Biaxial strain in the (001) plane needed for a given density of In2CdSe4 (I-42m)

Which biaxial strain in the (001) plane gives In2CdSe4 (I-42m) a density of 5.63 g/cm³, within 0.01 g/cm³? Runs with PBEsol in VASP are used to find it. Runs are available only at -2.4, -1.2, 0, +1.2 and +2.4 %.

The first run, at 0 %, gives 5.57 g/cm³. So far the result is too low. Because stretching a crystal usually lowers its density, the search moved to -1.2 %. That run gave 5.63 g/cm³. The search finished after two runs. The last result is within the tolerance.